The question is which share of V replaced by Mo brings the volume per atom of VCoSi (half-Heusler) to 14.09 Å³, within 0.05 Å³. Calculations with PBE in Quantum ESPRESSO answer it. Runs are possible only at 0, 25, 50, 75 and 100 %.

Run one is at 100 %. It gives 14.21 Å³. The first setting lay at the edge of the range. The resulting value was too high. The search could only continue in one direction. It continued with 50 %. The value there is 13.73 Å³.

The target is bracketed by 50 % and 100 %. The setting 75 % sits between them and gives 13.98 Å³. The search finds no suitable setting. 75 % and 100 % are adjacent, and 14.09 Å³ lies between their results. Both miss the tolerance. The best of the two is 75 %, at 13.98 Å³. A linear estimate places the target at about 87 %.

Below is the full list of runs, from first to last.

```
share replaced (%)	volume per atom (Å³)
100	14.21
50	13.73
75	13.98
```